Strain along [001] under uniaxial stress needed for a chosen volume per atom in TeO2 (P4_12_12)

This search finds the strain along [001] under uniaxial stress for which the volume per atom of TeO2 (P4_12_12) equals 14.371 Å³ within 0.020 Å³. Calculations: PBEsol, Quantum ESPRESSO. The available settings are -2, -1, 0, +1 and +2 %. No other settings can be run.

The first run, at 0 %, gives 14.461 Å³.

The current value is too high, and stretching a crystal usually gives it more volume. We therefore try −1 % and get 14.380 Å³. The result meets the tolerance. We stop here.